The task is to find, among 12 crystals of space group P-4m2 that contain arsenic, one with a minimum direct gap of 2.440 eV within 0.060 eV. Each candidate is calculated in turn with PBE0 in PySCF 2.15.1. The crystal structures were relaxed beforehand with another method, PBEsol. The table gives the known mean atomic mass of the candidates:

\begin{tabular}{lr}
\hline
candidate & mean atomic mass (u) \\
\hline
Al3InAs2P2 & 50.94 \\
ZnSnAs2 & 83.48 \\
Al3InSb2As2 & 73.64 \\
B2SbAs & 54.58 \\
Al4AsP3 & 34.47 \\
Ga2AsP & 61.34 \\
Al2SbAs & 62.66 \\
Al4Bi3As & 101.22 \\
Ga2SbAs & 84.03 \\
GaAlAs2 & 61.64 \\
Al4Sb3As & 68.52 \\
GaInAs2 & 83.60 \\
\hline
\end{tabular}

For crystals of space group P-4m2 that contain arsenic, earlier results suggest that a higher mean atomic mass mostly comes with a smaller minimum direct gap. The candidates are picked with this in mind. The search begins with Al4Bi3As, which gives 1.304 eV. Below the target: a lower mean atomic mass is needed, and Al4Sb3As, at 68.52 u, gives 2.188 eV. From the last two results, a linear estimate points to a mean atomic mass of about 59.20 u. Of the remaining crystals, Ga2AsP, at 61.34 u, is nearest. It gives 2.563 eV. The straight line through the last two points meets the target at a mean atomic mass near 63.70 u. The candidate closest to this is Al2SbAs (62.66 u): 1.966 eV. Too low. Next is GaAlAs2, chosen for its lower mean atomic mass of 61.64 u, and it gives 2.474 eV. This is the crystal that was looked for, so the search ends here.